## Matching a target Young's modulus within a set of crystals of 5 elements

Among 11 crystals of 5 elements, one with a Young's modulus of 27.7 GPa ± 6.0 GPa is sought. Each candidate is calculated in turn, using MACE-MPA-0 in MACE.

The volume per atom of each candidate is known from earlier calculations:

| candidate | structure | volume per atom (Å³) |
|---|---|---|
| Al2Ga4SbAs2P3 | Cm | 23.2 |
| Ti5NiSiPbB | Pm | 15.2 |
| BaNaCePO6 | F-43m | 13.0 |
| Ti4WMo3C4N4 | P3m1 | 10.2 |
| Si4GeSn2PbO16 | Cm | 10.1 |
| ScAlGa2In4O12 | P1 | 12.6 |
| ZrHfTiGeO8 | P2 | 12.9 |
| Al8In2Sb4AsP5 | Cm | 25.2 |
| KLaTiRuO6 | P4mm | 12.5 |
| Bi2Sb2Te4SeS | Cm | 33.5 |
| YMn6Si2Ge2Sn2 | P6/mmm | 15.4 |

Guide for the choice: in earlier results on crystals of 5 elements, those with a larger volume per atom mostly had a lower Young's modulus.

Si4GeSn2PbO16 is calculated first: 279.6 GPa. Above target. Bi2Sb2Te4SeS, whose volume per atom is larger at 33.5 Å³, gives 24.6 GPa. This is the crystal that was sought. The search ends.